A sequence of runs with PET-OMat-S in UPET is carried out to identify the share of Al replaced by In at which the volume per atom of YAl3N4 (Cmmm) equals 11.987 Å³ within 0.100 Å³. The settings considered here are restricted to 0, 33.3, 66.7 and 100 %.

A first calculation at 0 % gives 10.104 Å³. The first calculation used the setting at one end of the range and gave a value below the target. The search was accordingly restricted to the remaining side, where 33.3 % yielded 11.562 Å³. The previous step fell short in the right direction. The next run is therefore made at 100 %, giving 13.484 Å³. The target lies between the results at 33.3 % and 100 %, so 66.7 % is tried next, giving 12.264 Å³. The results for 33.3 % and 66.7 % lie on either side of 11.987 Å³, and no other settings are available between them. Since both miss the tolerance, the search is concluded without success. The closer result, 12.264 Å³, belongs to 66.7 %, and a linear estimate places the target near 54 %.